We look for the strain along [1-100] under uniaxial stress that gives MoS2 (P6_3/mmc) a minimum direct gap of 2.26 eV, within 0.01 eV, using HSE06@PBE calculations in GPAW. Structures were not relaxed with the method used here but earlier, with PBE+D3(BJ). The settings that can be run are -1.6, -0.8, 0, +0.8 and +1.6 %, and nothing in between.

The search begins at +1.6 %, which gives 2.13 eV. Since the starting setting was an extreme one and its result came out too low, the search can only move in one direction. Trying +0.8 % gives 2.17 eV. Next, a linear estimate from the last two runs gives about −1.00 %, so the run is made at −0.8 %. It gives 2.26 eV. That is close enough to 2.26 eV to lie within the tolerance, so the search stops after three runs.